The question is at which share of Te replaced by Se the density of CdTe (zinc blende) reaches 5.311 g/cm³, within 0.008 g/cm³. It is answered by calculations with MACE-MPA-0 in MACE 0.3.16. At settings other than 0, 25, 50, 75 and 100 %, no runs could be done.

The first run, at 25 %, gives 5.402 g/cm³. Being too high, the result calls for a change of setting whose direction is not yet known. The run at 0 % gives 5.412 g/cm³. Since the result departed from the target, the direction is reversed and the next run is at 50 %. It yields 5.371 g/cm³. The change was in the right direction but insufficient, so the setting is moved further to 100 %. This gives 5.245 g/cm³. A straight line through the last two runs reaches the target at about 74 %. The nearest available setting is 75 %, which gives 5.314 g/cm³. This lies within the tolerance, and the search ends after five runs.

The following table records each run in the sequence in which it was made.

<table>
<tr><th>share replaced (%)</th><th>density (g/cm³)</th></tr>
<tr><td>25</td><td>5.402</td></tr>
<tr><td>0</td><td>5.412</td></tr>
<tr><td>50</td><td>5.371</td></tr>
<tr><td>100</td><td>5.245</td></tr>
<tr><td>75</td><td>5.314</td></tr>
</table>